## A search among films with (11-20) faces for a wanted surface energy

There are 8 films with (11-20) faces to choose from. The aim is a surface energy of 0.6 J/m², within 0.1 J/m². Candidates are calculated one after the other with PET-OMat-S in UPET.

We begin with known results. Earlier calculations provide the mean nearest-neighbour distance of each candidate, as listed below.

```
candidate       crystal structure   film  mean nearest-neighbour distance (Å)
GaAlP2(11-20)                P3m1  5.8 Å                               2.3478
AlN(11-20)               wurtzite  9.4 Å                               1.8534
CoCu2Ru(11-20)               P3m1  3.9 Å                               2.4312
NbVN2(11-20)                P-6m2  8.5 Å                               2.0353
WSiC2(11-20)                  R3m  7.7 Å                               1.8931
MoSiC2(11-20)                 R3m  4.7 Å                               1.8685
YAlO3(11-20)                 R-3c  7.9 Å                               1.9451
MgZnSe2(11-20)               P3m1  8.3 Å                               2.4659
```

Earlier results for films with (11-20) faces show a pattern. Those with a larger mean nearest-neighbour distance mostly have a lower surface energy. This guides the choice of candidates. The starting candidate is NbVN2(11-20). The value obtained is 2.5 J/m². The result lies above the target. We therefore turn to a crystal with a larger mean nearest-neighbour distance: MgZnSe2(11-20), at 2.4659 Å. Its value is 0.3 J/m². A straight line through the two latest results suggests a mean nearest-neighbour distance of about 2.4072 Å. Since CoCu2Ru(11-20) lies nearest, at 2.4312 Å, it is calculated next. The value is 2.1 J/m². The search ends here without a match. The results so far, together with the rule that guided the search, place the wanted crystal at a mean nearest-neighbour distance between 2.4312 Å and 2.4659 Å. None of the untried candidates lies in that range. The closest result was that of MgZnSe2(11-20), at 0.3 J/m².